Search among sheets that contain bromine for a target minimum direct gap

Among 10 sheets that contain bromine, one with a minimum direct gap of 0.54 eV, within 0.10 eV, was sought. Each candidate was calculated in turn with PBEsol in the unnamed plane-wave code.

Earlier calculations had already given the mean nearest-neighbour distance of every candidate. These values are listed below.

```
candidate   mean nearest-neighbour distance (Å)
Ge4Br4NCl                                 2.253
IrBr3                                     2.476
Ge2BrN                                    2.160
Sn4BrN4Cl3                                2.291
Sn2BrN                                    2.367
Ti4BrN4Cl3                                2.147
AlBr3                                     2.498
MgCdBr4                                   2.694
Pb2BrN                                    2.445
Hf4BrN4Cl3                                2.281
```

The choice was guided by earlier results for sheets that contain bromine, in which a larger mean nearest-neighbour distance mostly went with a larger minimum direct gap.

The search began with MgCdBr4, which gave 3.52 eV. Being too high, the result pointed to a smaller mean nearest-neighbour distance. Hf4BrN4Cl3 (2.281 Å) was calculated next and gave 2.05 eV. Since the value exceeded the target, Ti4BrN4Cl3, with its smaller mean nearest-neighbour distance of 2.147 Å, was taken next, giving 0.52 eV. That result was within the tolerance, and the search among the crystals ended with this one.